Here is how I found the strain along a shortest lattice vector under uniaxial stress at which GeSe (single layer) has a mean nearest-neighbour distance of 2.490 Å, to within 0.001 Å. All runs were done with PBEsol in GPAW. Runs are possible only at 0, +1.2, +2.4 and +4.8 %, so that is the set of settings to choose from.

The first setting was 0 %, with a result of 2.504 Å. Since the starting run sat at the extreme end of the range and its result was already too high, the search could only move the other way. I tried +1.2 % next and got 2.500 Å. Drawing a straight line through the last two results puts the target at roughly +4.2 %. The closest setting I could use was +4.8 %, and there the result was 2.490 Å. Since this lies within the tolerance, the search was complete after three runs.